We look for the pressure that brings the minimum direct gap of KLaSn2O6 (P4/mmm) to 1.89 eV, to within 0.04 eV, calculating with PBE in VASP. Calculations were possible only at 0, 2.5, 5, 7.5 and 10 GPa.

We start at 10 GPa, which gives 2.41 eV. Because the starting setting was already at the edge of the range, a result that is too high leaves the search with only one direction to move in. Trying 5 GPa next gives 2.06 eV.

Drawing a straight line through the last two results, we expect the target at about 2.6 GPa. The nearest setting we can use is 2.5 GPa. It gives 1.87 eV. That is close enough to the target of 1.89 eV, and the search stops after three runs.